Which biaxial strain in the (100) plane gives MgZnO2 (P-4m2) a bulk modulus of 123 GPa? The tolerance is 1 GPa. Runs with PBEsol in Quantum ESPRESSO settle this. The permitted settings are -1.6, -0.8, 0, +0.8 and +1.6 %. Runs at other settings are not possible.

Starting at -0.8 % gives a value of 137 GPa. The target is lower. With one run only, the way to go is unclear. The next run is at -1.6 %. It gives 141 GPa. By a linear estimate, the target lies near +2.00 %. The next run uses +1.6 %, which is nearest. It gives 123 GPa. This is close enough to the target. No further runs are needed.

Table of runs, in order of calculation:

| strain (%) | bulk modulus (GPa) |
|---|---|
| -0.8 | 137 |
| -1.6 | 141 |
| 1.6 | 123 |